Here the biaxial strain in the (10-10) plane is varied until the calculated strain normal to the plane of CuAgAu3Sn3 (P3m1) lies within 0.500 % of -5.151 %. All runs use PBEsol in VASP. The available settings are -3, -1.5, +1.5 and +3 %, and runs at any other setting are not possible.

The first run, at +1.5 %, gives -2.477 %. The value obtained so far is too high. Because a crystal that is stretched in a plane usually gets thinner across it, the search moves to +3 %, which gives -4.900 %. This result lies within the tolerance around the target of -5.151 %, so the search stops here after two runs.